Target for this search: a transverse speed of sound of 2.9 km/s, within 0.1 km/s, among 13 crystals of space group C2/m that contain cobalt. The candidates are calculated one by one with PET-OMat-S in UPET. The mean nearest-neighbour distance of each candidate is known from earlier calculations and is listed below.

```
candidate   mean nearest-neighbour distance (Å)
NaLiCo2O4                                1.9975
MnFe2Co2                                 2.4480
Na2CoSnO4                                2.1870
Co2Ni4Pt3                                2.5431
FeCo2Te4                                 2.5654
Co2IrRu                                  2.5774
Co4Ir                                    2.4800
CoAgAu2                                  2.7319
Na3In2CoO6                               2.1361
FeCo2Ni3                                 2.4580
FeCo4                                    2.4663
ZrVCo4Si4                                2.3288
Co2NiPt                                  2.5187
```

Among crystals of space group C2/m that contain cobalt, a larger mean nearest-neighbour distance has in earlier results mostly gone with a lower transverse speed of sound, and the selection is made accordingly.

First, NaLiCo2O4 was calculated, giving 4.1 km/s. The result exceeds the target. The next candidate is therefore ZrVCo4Si4, whose mean nearest-neighbour distance is larger at 2.3288 Å. Its result was 3.6 km/s. Too high. Following the rule of thumb, Co2NiPt was chosen next for its larger mean nearest-neighbour distance of 2.5187 Å, and it gave 2.7 km/s. The straight line through the two latest results met the target at a mean nearest-neighbour distance of about 2.4765 Å, and Co4Ir, at 2.4800 Å, was the nearest candidate left. It gave 2.9 km/s. The result matches the target of 2.9 km/s, so this is the crystal that was looked for. The search took four runs.